The question is at which strain along [0001] under uniaxial stress the volume per atom of TiNi9Mo2 (R3m) reaches 11.872 Å³, within 0.006 Å³. This is answered by calculations with PET-OMat-S in UPET 0.3.1. Runs can only be performed at the following settings: -1, -0.5, 0, +0.5 and +1 %.

Starting at 0 %, the result is 11.812 Å³. The value so far is too low. Since stretching a crystal usually gives it more volume, the next run uses +1 %, which gives 11.868 Å³. This falls within the tolerance, so the search is complete after two runs.